Question: at what biaxial strain in its plane is the film height of Ga2In2Se3S (single layer) equal to 5.123 Å, within 0.009 Å? Method: PBE calculations with GPAW. The choice is limited to 0, +1.2, +2.4 and +4.8 %, the only settings at which runs can be made.

A first run at 0 % gives 5.173 Å.

The first result, taken at an end of the range, was too high. That leaves settings on one side only, so we go on with +1.2 %, which yields 5.125 Å.

The result is within the tolerance, so no more runs are needed. The search took two runs.